**Screening crystals of two elements for a wanted formation energy**

Goal: among 12 crystals of two elements, find one with a formation energy of -0.68 eV/atom (tolerance 0.10 eV/atom). Each candidate is calculated separately in Quantum ESPRESSO at the LDA level.

For each candidate the table gives the mean atomic mass, which is known beforehand.

```
candidate         mean atomic mass (u)
Cr3Ge (Pm-3n)                    57.15
SiO2 (C222_1)                    20.03
Hf5Nb3 (Pm)                     146.40
SiO2 (I-42d)                     20.03
PdSi (Pnma)                      67.25
SiGe (NiAs type)                 50.36
Ru9Re (P-6m2)                   109.58
PdPt (Fd-3m)                    150.75
NbN (NiAs type)                  53.46
SiO2 (I4_1/amd)                  20.03
SrS (rock salt)                  59.84
SnO2 (fluorite)                  50.24
```

Guide for the choice: in earlier results for crystals of two elements, mean atomic mass and formation energy mostly rise together.

Starting with NbN, the formation energy comes out at -1.57 eV/atom. The result is below target. Next comes PdSi, whose mean atomic mass is higher at 67.25 u, and it gives -0.63 eV/atom. Match found. The search ends with this crystal.